Among 11 crystals of the Cu3Au type, we want one whose shear modulus is 88.90 GPa, within 3.00 GPa. The shear modulus is calculated for each candidate in turn, with r2SCAN in GPAW 26.7.0.

Earlier calculations give the following mean nearest-neighbour distance for each candidate.

| candidate | mean nearest-neighbour distance (Å) |
|---|---|
| Au3Pd | 2.8918 |
| CaIn3 | 3.3057 |
| Cs3Sr | 5.1715 |
| YGa3 | 2.9984 |
| Pd3Ru | 2.7450 |
| Ni3Ru | 2.5188 |
| YAl3 | 3.0012 |
| LuPd3 | 2.8690 |
| YTl3 | 3.3370 |
| YIn3 | 3.2565 |
| TaIr3 | 2.7593 |

Earlier work on crystals of the Cu3Au type gives a useful rule of thumb: larger mean nearest-neighbour distance, mostly lower shear modulus. That is what steers the next pick. First up is Cs3Sr, with a shear modulus of 1.18 GPa. Too low. Next is YTl3, whose mean nearest-neighbour distance is smaller at 3.3370 Å, and it gives 18.30 GPa. Below target, so on to Ni3Ru, where the mean nearest-neighbour distance is smaller (2.5188 Å). It gives 104.35 GPa. From the last two runs, a linear estimate suggests a mean nearest-neighbour distance near 2.6657 Å. Pd3Ru is closest among the rest at 2.7450 Å, and it comes out at 90.75 GPa. So this is the one, and the search ends here.